At which pressure does the change in volume per atom of In4SiO8 (C2/m) come to -8.155 %, within 0.400 %? Calculations with WC in SIESTA are used to answer this. Calculations are available only at the following settings: 4, 8, 12 and 16 GPa.

The first run, at 4 GPa, gives -4.071 %. The first run used the extreme setting at one end of the available range, and its value was already too high. Only settings on one side of it could therefore bring the value down, and the next run used 8 GPa, which gave -8.025 %. This meets the target within the tolerance. In total, two runs were needed.